## Fermi velocity screening across crystals of space group P3m1 that contain nitrogen

The task is to find which of 11 crystals of space group P3m1 that contain nitrogen has a Fermi velocity of 2.548 ×10⁵ m/s, within 0.090 ×10⁵ m/s. Single-candidate runs with PW91 in FLEUR MaX-R8.1 are used. All structures had been relaxed with PBE before these calculations. For all candidates the mean atomic mass is available in advance, as listed below.

| candidate | mean atomic mass (u) |
|---|---|
| TaWN | 126 |
| ZrHfCN | 74 |
| TaNbCN | 75 |
| HfNbCN | 74 |
| NbCrCN | 43 |
| HfTiCN | 63 |
| NbWCN | 76 |
| AlFeAsN | 43 |
| NbRuCN | 55 |
| HfTaCN | 96 |
| AlFeSbN | 55 |

The selection uses a trend seen in earlier results for crystals of space group P3m1 that contain nitrogen: a higher mean atomic mass mostly comes with a higher Fermi velocity.

The first candidate is TaWN. Its Fermi velocity comes out as 6.010 ×10⁵ m/s. The result is too high. NbCrCN, with a lower mean atomic mass of 43 u, follows and gives 2.582 ×10⁵ m/s. This crystal satisfies the tolerance for the target value 2.548 ×10⁵ m/s, which ends the search after two runs.